Calculations with mBJ in VASP were run one candidate at a time to find which of 11 crystals of space group R3m that contain sulfur gives a band gap of 2.66 eV within 0.10 eV. The crystal structures had been relaxed with r2SCAN beforehand.

The mean atomic mass of each candidate was already known and is listed below.

| candidate | mean atomic mass (u) |
|---|---|
| Be4CdS5 | 30.9 |
| Zn4CdS5 | 53.4 |
| InCdSbS | 95.3 |
| Zn3HgSeS3 | 71.5 |
| InCdPS | 72.6 |
| Zn5Se2S3 | 58.1 |
| MgZn3SeS3 | 49.4 |
| Zn3BeSeS3 | 47.5 |
| ZnCd4Se2S3 | 76.9 |
| InCdAsS | 83.6 |
| Zn3Cd2Se2S3 | 67.5 |

The candidates were ordered using a trend found in earlier results for crystals of space group R3m that contain sulfur: those with a higher mean atomic mass mostly had a smaller band gap.

Run one was done for Zn4CdS5 and gave 3.09 eV. To bring the value down, a higher mean atomic mass was needed. Zn5Se2S3, at 58.1 u, was calculated and returned 2.96 eV. A linear estimate from the last two results placed the target near a mean atomic mass of 68.9 u. The closest remaining candidate, Zn3Cd2Se2S3 at 67.5 u, returned 2.72 eV. The search ended with Zn3Cd2Se2S3, whose result of 2.72 eV met the target. It required three runs in all.